The task is to determine at which strain along [11-20] under uniaxial stress the density of Li2TaNbO6 (R3) comes to 6.15 g/cm³ within 0.01 g/cm³. Each run is a PBEsol calculation in VASP. Runs are available only at -2.4, -1.2, 0, +1.2 and +2.4 %, and no intermediate settings may be used.

Our first run is made at 0 %, and it gives 6.06 g/cm³.

So far the value is too low. Since stretching a crystal usually lowers its density, the next setting should lie on the side that corrects this, and we therefore try -1.2 %, which gives 6.10 g/cm³.

If the last two results are joined by a straight line, the target falls at about -2.7 %. We calculate at -2.4 %, the available setting nearest to it, and get 6.14 g/cm³.

The result lies within the tolerance, and the search for 6.15 g/cm³ is complete after three runs.